Among 12 crystals of four elements, one is sought whose band gap lies within 0.1 eV of 0.6 eV. Each candidate is calculated in turn with MS2 in GPAW. Before these calculations, all structures were relaxed with PBEsol.

The mean atomic mass of each candidate is already known and is listed below.

| candidate | structure | mean atomic mass (u) |
|---|---|---|
| Cu2Ag2Au3Sn2 | P3m1 | 130.13 |
| CaZnHgTe3 | P3m1 | 114.81 |
| Li4Cu4As3P | Amm2 | 44.81 |
| HfTaWC3 | P3m1 | 96.55 |
| KNa2TlF6 | Fm-3m | 40.34 |
| AlGaB2N4 | P1 | 21.79 |
| AlGa2InAs4 | P3m1 | 72.62 |
| AlGa2InP4 | P3m1 | 50.64 |
| Cs2CdPbCl6 | Fm-3m | 79.81 |
| Li3Al2GaO6 | C2/m | 20.04 |
| AlGa2InSb4 | P3m1 | 96.04 |
| Cs2MnTlCl6 | Fm-3m | 73.78 |

Within crystals of four elements, the mean atomic mass and the band gap have so far tended to move in opposite directions, those with a higher mean atomic mass mostly having a smaller band gap. This informs the selection.

First to be calculated is Cu2Ag2Au3Sn2, with 0.0 eV.

This is too low, so a crystal with a lower mean atomic mass is taken next: CaZnHgTe3, with 114.81 u. It gives 0.7 eV.

The result matches the target of 0.6 eV, so this crystal is the one looked for, found after two runs.